**Which of the films with (11-20) faces has the density of states near the Fermi level I need**

Goal: find which of 16 films with (11-20) faces comes to a density of states near the Fermi level of 0.311 states/eV per atom, within 0.040 states/eV per atom. I ran PBEsol in Quantum ESPRESSO, one candidate after another. Earlier calculations already give the mean nearest-neighbour distance for all candidates. Here they are:

```
candidate          crystal structure    film  mean nearest-neighbour distance (Å)
MnCoGe(11-20)               P6_3/mmc   4.0 Å                                2.438
CoRh(11-20)                     R-3m   6.5 Å                                2.463
WN(11-20)                   wurtzite   4.3 Å                                1.951
ZrNbCN(11-20)                    R3m   4.8 Å                                2.151
Ti2CO(11-20)                    R-3m   7.5 Å                                2.035
VMoN2(11-20)                   P-6m2   7.1 Å                                1.992
CoNiCu(11-20)                   P3m1   3.7 Å                                2.335
NiS(11-20)                       R3m  14.1 Å                                2.195
AlB2(11-20)                   P6/mmm   4.5 Å                                1.908
Ti4AlCoN2(11-20)               P-6m2   5.9 Å                                2.110
ZrTiN2(11-20)                   R-3m   9.3 Å                                2.084
ZrMoP2(11-20)                  P-6m2   8.2 Å                                2.437
CoNiSi2Ge2(11-20)               R-3m   7.7 Å                                2.334
LaRu3SiSb(11-20)               P-6m2  11.5 Å                                2.583
HfWN2(11-20)                   P-6m2   7.3 Å                                2.107
Nb4C3(11-20)                     R3m   7.8 Å                                2.096
```

Earlier results for films with (11-20) faces show that those with a larger mean nearest-neighbour distance mostly have a higher density of states near the Fermi level. I used this to guide the choice.

1. I started with CoNiSi2Ge2(11-20), which gives 0.434 states/eV per atom.
2. To bring the value down I chose ZrNbCN(11-20), with a smaller mean nearest-neighbour distance (2.151 Å). It gives 0.414 states/eV per atom.
3. That is too high, so next is a crystal with a smaller mean nearest-neighbour distance: ZrTiN2(11-20), with 2.084 Å. It gives 0.371 states/eV per atom.
4. Drawing a straight line through the last two results points to a mean nearest-neighbour distance near 1.991 Å. I ran VMoN2(11-20), with 1.992 Å, and got 0.608 states/eV per atom.
5. VMoN2(11-20) did not follow the rule of thumb and moved away from the target, so mean nearest-neighbour distance alone does not decide it. The search goes on. Since the result is above the target, I picked AlB2(11-20), with a smaller mean nearest-neighbour distance of 1.908 Å. Its result is 0.319 states/eV per atom.

This crystal fits the target within the tolerance, and I stopped the search after five runs.